Here the biaxial strain in the (10-10) plane is varied until the density of TeO3 (R-3c) lies within 0.010 g/cm³ of 6.236 g/cm³. Every run uses PET-MAD-S 1.6 and the program UPET. We are restricted to the settings -1.6, -0.8, 0, +0.8 and +1.6 %, since runs are possible at these and at no others.

The first run, at 0 %, gives 6.307 g/cm³. Our value is too high at this stage. Since stretching a crystal usually lowers its density, the next setting to try is +1.6 %, and it gives 6.163 g/cm³. Drawing a straight line through the two most recent results, we expect the target near +0.79 %. We therefore run at +0.8 %, the closest setting to hand, and obtain 6.235 g/cm³. This lies within the tolerance, so we are finished after three runs.